The question is at which strain along [100] under uniaxial stress the volume per atom of SbSI (P2_1/m) equals 31.493 Å³, to within 0.010 Å³. It is answered by PBE+D3(BJ) calculations carried out in VASP. Runs are available only at the following settings: -1.5, -1, -0.5 and 0 %.

At 0 %, the calculated value is 31.649 Å³.

Because stretching a crystal usually gives it more volume, and the value obtained so far is too high, the search moves to -0.5 %. This run gives 31.570 Å³.

Assuming a linear dependence between the last two runs gives -0.99 %. The closest setting available, -1 %, yields 31.493 Å³.

The tolerance is met. No further runs are made.